Finding the strain along [0001] under uniaxial stress that gives Sc5Al2N7 (R-3m) a target uniaxial stress

Here we search for the strain along [0001] under uniaxial stress that brings the uniaxial stress of Sc5Al2N7 (R-3m) to -9.322 GPa within 0.900 GPa, using PET-MAD-S 1.6 in UPET. Only -2, -1, +1 and +2 % can be chosen as settings for a run.

The starting run at +1 % comes out at 4.399 GPa. The current value is too high, and since more stretching needs more tensile stress, we choose -2 % for the next run. It yields -9.213 GPa. This matches the target of -9.322 GPa within the tolerance, so the search stops after two runs.